At which biaxial strain in the (100) plane does the maximum zone-centre phonon frequency without LO shift of GeO2 (rutile) come to 759.95 cm⁻¹, within 2.00 cm⁻¹? Calculations with PET-OMat-S in UPET answer this. At present, the runs are limited to 0, +0.8, +1.6 and +2.4 %.

The search opens with a run at 0 %, which gives 781.08 cm⁻¹. Starting from an end of the range produced a value that was too high, so all remaining candidates lie on one side. Next in line is +1.6 %, with a result of 760.21 cm⁻¹. This is within the tolerance, so the search ends here.